The question is which of 15 crystals that contain arsenic has a minimum direct gap of 1.769 eV, within 0.060 eV. I calculated the minimum direct gap for one candidate at a time, with PBEsol in CP2K. For all candidates, the mean atomic mass is known beforehand:

```
candidate          mean atomic mass (u)
Bi3AsTe5Se (Cm)                   141.9
AlIn2AsP2 (P3m1)                   65.6
Al2AsP (P-4m2)                     40.0
Al2AsP (R3m)                       40.0
Al3SbAs2 (P3m1)                    58.8
Ga2AsP (Pmn2_1)                    61.3
Al2GaSbAs2 (Cm)                    65.9
Al2BAsN4 (Cm)                      24.5
Al3GaAs2P2 (Fmm2)                  45.3
Ga3AlAs4 (Cm)                      67.0
K2NaInAs2 (Ibam)                   61.0
Al2GaAs2P (P3m1)                   50.8
IrAs3 (Im-3)                      104.2
CoAsS (P2_13)                      55.3
Al3BAs4 (Amm2)                     48.9
```

Earlier results tell us something about crystals that contain arsenic. When the mean atomic mass is higher, the minimum direct gap is mostly smaller. I relied on that.

The first candidate is Al2AsP (P-4m2). Its minimum direct gap comes out as 1.365 eV.

The result is below the target. I moved to a crystal with a lower mean atomic mass, Al2BAsN4 with 24.5 u. It comes out at 1.732 eV.

So this is the crystal that meets 1.769 eV.